**Surface energy among films with (10-10) faces**

Which of 10 films with (10-10) faces has a surface energy of 0.957 J/m², within a tolerance of 0.100 J/m²? To answer this, the surface energy is computed for each candidate in turn with PET-MAD-S 1.6 in UPET 0.3.1. The mean nearest-neighbour distances of the candidates are known from previous calculations and are given below.

| candidate | crystal structure | film | mean nearest-neighbour distance (Å) |
|---|---|---|---|
| Zr2HfCN2(10-10) | P-3m1 | 8.4 Å | 2.156 |
| Hg2SeS(10-10) | P6_3mc | 7.5 Å | 2.517 |
| La2Sn(10-10) | P6_3/mmc | 14.7 Å | 3.222 |
| In3Pd2(10-10) | P-3m1 | 4.0 Å | 2.671 |
| HfTiC2(10-10) | R-3m | 5.5 Å | 2.032 |
| Zr2TiN3(10-10) | P-3m1 | 8.2 Å | 2.100 |
| ThNa2F6(10-10) | P-62m | 20.7 Å | 2.253 |
| Ta5NbN6(10-10) | P-62m | 13.5 Å | 2.052 |
| NbMoAs2(10-10) | P-3m1 | 11.5 Å | 2.523 |
| Sc2VN3(10-10) | P-3m1 | 5.3 Å | 1.985 |

For films with (10-10) faces, the surface energy has been found in most cases to decrease as the mean nearest-neighbour distance increases, which informs the selection of the next candidate.

The first candidate is HfTiC2(10-10), and its surface energy comes out at 4.135 J/m². Since the value exceeds the target, the search turns to a crystal with a larger mean nearest-neighbour distance, namely La2Sn(10-10) (3.222 Å). The result is 0.970 J/m². The value lies within the tolerance of the target, and the crystal sought has been identified after two runs.